Among 9 point defects in crystals that contain magnesium, the aim is one with a change in volume per atom of 1.959 %, give or take 0.100 %. The change in volume per atom is calculated with TPSS in VASP for one candidate after another.

For every candidate, the distance to the site's neighbours is known from previous calculations:

<table>
<tr><th>candidate</th><th>crystal structure</th><th>defect</th><th>mean distance to neighbours (Å)</th></tr>
<tr><td>MgSnAs2</td><td>I-42d</td><td>Sb-doped, cell of 32 atoms</td><td>2.7684</td></tr>
<tr><td>Mg2CdAs2</td><td>P-4m2</td><td>25% Ag</td><td>3.0910</td></tr>
<tr><td>Mg2Cd2HgTe5</td><td>R3m</td><td>16.7% Sb</td><td>3.0697</td></tr>
<tr><td>MgZnO2</td><td>C2/m</td><td>In-doped, cell of 36 atoms</td><td>2.2094</td></tr>
<tr><td>Mg2Zn3O5</td><td>R3m</td><td>F-doped, cell of 30 atoms</td><td>2.1971</td></tr>
<tr><td>MgCd</td><td>Pmma</td><td>Hg-doped, cell of 32 atoms</td><td>3.1020</td></tr>
<tr><td>Mg2Ge</td><td>antifluorite</td><td>As-doped, cell of 24 atoms</td><td>2.8421</td></tr>
<tr><td>MgPd5P</td><td>P4/mmm</td><td>Cd-doped, cell of 28 atoms</td><td>2.8319</td></tr>
<tr><td>MgZn7O8</td><td>P3m1</td><td>In-doped, cell of 48 atoms</td><td>2.1170</td></tr>
</table>

Among point defects in crystals that contain magnesium, a larger distance to the site's neighbours has mostly gone together with a smaller change in volume per atom in earlier results, and that pattern guides the search.

A calculation for As-doped Mg2Ge opens the search and yields -0.209 %.

To bring the value up, a crystal with a smaller distance to the site's neighbours is chosen: F-doped Mg2Zn3O5, at 2.1971 Å. It gives 1.994 %.

This is the crystal the search was looking for, found after two runs.